**BaSi6N8 (Imm2): solving for the biaxial strain in the (100) plane at a given density**

Find the biaxial strain in the (100) plane for which the density of BaSi6N8 (Imm2) is 3.91 g/cm³, to within 0.01 g/cm³. The density comes from r2SCAN calculations in VASP 6.6.1. The available settings are -1, -0.5, 0, +0.5 and +1 %. There are no runs at any other setting.

The first calculation, at 0 %, yields 3.86 g/cm³. We know that stretching a crystal usually lowers its density. With the current value too low, that points to −1 %, and the run there gives 3.92 g/cm³. That is within the tolerance, so the search stops here.